At which pressure does the mean nearest-neighbour distance of ZnGeN2 (R3m) come to 1.8774 Å, within 0.0010 Å? We answered this with PBEsol calculations in GPAW 26.7.0. Only 0, 2.5, 5, 7.5 and 10 GPa are available as settings for the runs.

At 0 GPa, the result is 1.8803 Å. It is known that pressure usually brings the atoms closer together. The result so far was too high, so the next setting was 5 GPa. This gave 1.8664 Å. Between 0 GPa and 5 GPa the result crosses the target, so the next setting is 2.5 GPa. It gives 1.8730 Å. The search ended without a setting that meets the tolerance. The results for the neighbouring settings 0 GPa and 2.5 GPa bracket the target of 1.8774 Å, yet both miss it. 0 GPa comes closest, at 1.8803 Å. A linear fit between the two points crosses the target at about 1.0 GPa.